Finding the biaxial strain in the (0001) plane that gives RuMo (WC type) its target volume per atom

At which biaxial strain in the (0001) plane does the volume per atom of RuMo (WC type) hit 14.48 Å³, within 0.03 Å³? We find out by running PET-OMAD-S calculations in UPET 0.3.1. The choice is restricted to the settings we can actually run, which are -1.2, 0, +1.2 and +2.4 %.

At −1.2 %, the first result is 14.07 Å³.

So far the result is too low. We know that stretching a crystal usually gives it more volume, so that points to +1.2 % as the next setting. It gives 14.49 Å³. That result is within the tolerance, which wraps up the search after two runs.